Which of 13 crystals that contain gold has a phonon-limited resistivity at 300 K of 11.60 μΩ cm, within 0.40 μΩ cm? The phonon-limited resistivity at 300 K is calculated for one candidate at a time, with r2SCAN in the unnamed code.

Earlier calculations give the Drude plasma energy of each candidate. The table below lists them.

| candidate | structure | Drude plasma energy (eV) |
|---|---|---|
| AuPdSn2 | P-3m1 | 7.0 |
| AuPd3 | I4/mmm | 5.2 |
| LuAu2 | I4/mmm | 5.2 |
| InAgAu2 | I-4m2 | 7.6 |
| In2Ni2Au | P3m1 | 5.7 |
| Y3Zn2Au | P4/mmm | 3.8 |
| Ag2Au | Cmcm | 8.0 |
| InAu2Pd | P4/mmm | 6.8 |
| InAg2Au | P3m1 | 6.9 |
| In2AuPd2 | P3m1 | 6.5 |
| Nb3Au | Cmmm | 5.7 |
| NaAu2 | cubic Laves | 5.8 |
| InAu2Pd | I-4m2 | 7.5 |

Earlier results for crystals that contain gold suggest a rule. A higher Drude plasma energy mostly comes with a lower phonon-limited resistivity at 300 K. Candidates were chosen with this in mind. The search starts with InAg2Au. The result is 8.20 μΩ cm. This is too low. A crystal with a lower Drude plasma energy is next. This is In2AuPd2, with a Drude plasma energy of 6.5 eV. It gives 11.45 μΩ cm. The crystal meets the condition. The search took two runs.